Calculations with PBE in VASP are used to determine the biaxial strain in the (100) plane at which the band gap of Ga2O3 (C2/m) comes to 1.861 eV, within a tolerance of 0.010 eV. A run is possible at each of 0, +1.5, +3 and +4.5 %, and these are the only settings we can use.

At 0 %, the initial run gives a value of 1.963 eV. The first run already used a setting at one end of the available range, and its value came out too high. Only settings on one side of it are therefore left to try, so the search moves on to +3 %, which gives 1.773 eV. If the last two results are joined by a straight line, the target falls at about +1.6 %. The closest setting on offer is +1.5 %, which gives 1.865 eV. With this result inside the tolerance, the search stops, having taken three runs in total.